Finding the strain along [11-20] under uniaxial stress that gives Cd2TeS (P3m1) a specified uniaxial stress

This problem asks for the strain along [11-20] under uniaxial stress that brings the uniaxial stress of Cd2TeS (P3m1) to -0.686 GPa, within 0.060 GPa. Each run is a Stillinger-Weber calculation in LAMMPS. A run may be performed at each of the settings -1, -0.5, +0.5 and +1 %, but at no other setting.

The first run, at -0.5 %, gives -0.340 GPa. With the value too high, the choice of the next setting follows from physics: more stretching needs more tensile stress. The run at -1 % gives -0.656 GPa. This is within the tolerance, and the search ends here.